The aim is to find the biaxial strain in the (001) plane giving TiTa2Co8Ir (Cm) a density of states near the Fermi level of 1.196 states/eV per atom, accurate to 0.006 states/eV per atom. Each run is a PBE calculation in VASP 6.6.1. The runs are restricted to -2, -1, 0, +1 and +2 %. No other settings can be used.

At 0 %, the first value obtained is 1.133 states/eV per atom. That falls short of the target. To find out which way to go, we add a run at -1 %, and it gives 1.106 states/eV per atom.

On a straight line through the two most recent points, the target would be met at about +2.3 %. The closest available setting, +2 %, gives 1.196 states/eV per atom. That is close enough to the target of 1.196 states/eV per atom, and the search stops after three runs.